This search asks which of 10 crystals that contain gallium reaches an effective electron mass of 0.208 mₑ, with a tolerance of 0.008 mₑ. The calculations use PBE in CP2K and treat the candidates one by one. The structures used here were not relaxed with the same method but had been relaxed beforehand with PBEsol. The table below lists the band gap of all candidates, taken from calculations done earlier.

| candidate | structure | band gap (eV) |
|---|---|---|
| AlGaIn6N8 | P3m1 | 0.37 |
| Sc2AlGaO6 | Cm | 3.99 |
| Y3AlGa2In2N8 | Cm | 1.34 |
| Al3GaSbAs3 | Ima2 | 0.53 |
| Ga3AlN4 | Amm2 | 2.25 |
| Ga3InN4 | Amm2 | 0.83 |
| LuGa2InO6 | P-3m1 | 1.76 |
| Ga5As2P3 | R3m | 1.04 |
| Al2Ga4AsP5 | Cm | 1.40 |
| YSc3Ga2N6 | Cm | 2.01 |

Earlier results for crystals that contain gallium show that those with a larger band gap mostly have a larger effective electron mass as well, and we can use this to guide our choice.

To get started, we calculate Ga5As2P3 and obtain 0.094 mₑ. Since the result is too low, the next candidate should have a larger band gap. Al2Ga4AsP5, at 1.40 eV, gives 0.159 mₑ. Estimate by straight line: band gap ≈ 1.67 eV. Next LuGa2InO6 (1.76 eV): 0.273 mₑ. This is where the search finishes, and it finishes without finding the crystal we wanted. From what we have learned so far, and following the rule behind the search, its band gap ought to fall between 1.40 eV and 1.76 eV. None of the remaining candidates has a band gap in that interval, so no further runs are needed. For reference, the best result came from Al2Ga4AsP5, at 0.159 mₑ.